Search for a target formation energy among crystals of the Cu3Au type that contain nickel

The aim is to find which of 10 crystals of the Cu3Au type that contain nickel has a formation energy of -0.4607 eV/atom, within 0.0200 eV/atom. The formation energy is calculated for one candidate at a time with PET-OMat-S in UPET. Values of volume per atom from earlier calculations are available for all candidates and are given below.

```
candidate  volume per atom (Å³)
Be3Ni                       8.4
Mg3Ni                      17.6
YNi3                       14.2
Zn3Ni                      13.1
GaNi3                      11.4
TiNi3                      11.7
Ni3Si                      10.7
NiCu3                      11.5
Cd3Ni                      18.2
AlNi3                      11.2
```

The choice was guided by a trend found in earlier results for crystals of the Cu3Au type that contain nickel: where the volume per atom is larger, the formation energy is mostly higher as well.

The first calculation, for Mg3Ni, yields a formation energy of 0.0052 eV/atom. Since the result is too high, Ni3Si is chosen next for its smaller volume per atom of 10.7 Å³. Its calculated value is -0.4481 eV/atom. This crystal is therefore the one sought.